## Which biaxial strain in the (100) plane gives SiGe3 (C2/m) the volume per atom we want?

At which biaxial strain in the (100) plane does the volume per atom of SiGe3 (C2/m) reach 22.786 Å³, within 0.060 Å³? I answer this with PBEsol calculations in GPAW. I can only run the calculations at -1.6, -0.8, 0, +0.8 and +1.6 %, so the answer must be picked from these settings.

I begin with 0 %, which yields 22.177 Å³. The value so far is too low. Since stretching a crystal usually gives it more volume, I know which side to search on, and I try +1.6 % next. It gives 22.747 Å³. This is within the tolerance of the target, so I stop here after two runs.